Crystals of space group Pm that contain boron: identification of a crystal with a specified Young's modulus

Which of 10 crystals of space group Pm that contain boron has a Young's modulus of 195 GPa, within 10 GPa? The Young's modulus is calculated with MACE-MPA-0 in MACE, one candidate at a time.

Values of volume per atom for the candidates are known from earlier calculations and are given in the following table.

```
candidate	volume per atom (Å³)
AlGa2BSb4	26.75
CrFeB7C	7.13
Ti3NbB4	10.81
Al2InBSb2AsP	24.16
Fe2CuPtB4	8.90
MnFe2NiB4	7.85
MnFe2PtB4	8.63
Co4W4B2AsP	11.38
AlB3Sb2As2	18.53
NdFe3B4	10.71
```

Among crystals of space group Pm that contain boron, earlier results indicate that a larger volume per atom mostly goes with a lower Young's modulus. The choice of candidates was guided by this.

Fe2CuPtB4 is calculated first: 179 GPa.

Since the result is too low, MnFe2NiB4 follows, its volume per atom being smaller at 7.85 Å³. It gives 333 GPa.

This is too high, so a crystal with a larger volume per atom is taken next: MnFe2PtB4, with 8.63 Å³. It gives 225 GPa.

Search closed without a match. From the results so far and the rule used to guide the search, the wanted crystal is expected to have a volume per atom between 8.63 Å³ and 8.90 Å³, but none of the untried candidates falls in that range. The closest result was obtained for Fe2CuPtB4, at 179 GPa. Runs made: three runs.